The aim is to find which of 15 films with (100) faces has an ionisation energy of 4.65 eV, to within 0.09 eV. The ionisation energy is calculated for one candidate at a time with PBE in the unnamed code. For reference, the table below lists the mean nearest-neighbour distance of every candidate from previous calculations.

```
candidate        crystal structure    film  mean nearest-neighbour distance (Å)
Sr2TiSnO6(100)                I4/m  11.3 Å                                2.058
Ga3As2P(100)                  Imm2   4.0 Å                                2.363
LaAgSO(100)                 P4/nmm   8.2 Å                                2.395
AlIn2As2N(100)                Imm2   3.8 Å                                2.246
Sn4PbTe4Se(100)               I4mm   6.8 Å                                2.872
In2SbAs(100)                 P-4m2   6.8 Å                                2.757
Sr2ZrTiO6(100)                I4/m   5.7 Å                                2.023
Mg2SnO4(100)                  Pbam   5.2 Å                                1.968
Al2BN3(100)                 Cmc2_1   8.9 Å                                1.691
LiSiNO(100)                 Pca2_1   7.9 Å                                1.696
TaVO5(100)                  Pmn2_1   5.6 Å                                1.765
TiS2(100)                   Pca2_1  12.2 Å                                2.337
SnPb4S5(100)                I4/mmm   8.5 Å                                2.737
Ga2InAs3(100)                 Imm2  10.2 Å                                2.507
GaIn4Bi5(100)                I-4m2   9.6 Å                                2.905
```

The choice is guided by earlier results for films with (100) faces: in these, the ionisation energy is mostly lower where the mean nearest-neighbour distance is larger. First, Sr2TiSnO6(100) is calculated: 6.19 eV. This is too high, so a crystal with a larger mean nearest-neighbour distance is tried next: Sn4PbTe4Se(100), whose mean nearest-neighbour distance is 2.872 Å. It gives 4.39 eV. A straight line through the last two results puts the target at a mean nearest-neighbour distance of about 2.754 Å. Of the candidates left, In2SbAs(100) comes nearest (2.757 Å), and it gives 4.64 eV. This is the crystal that matches 4.65 eV, so the search finishes here.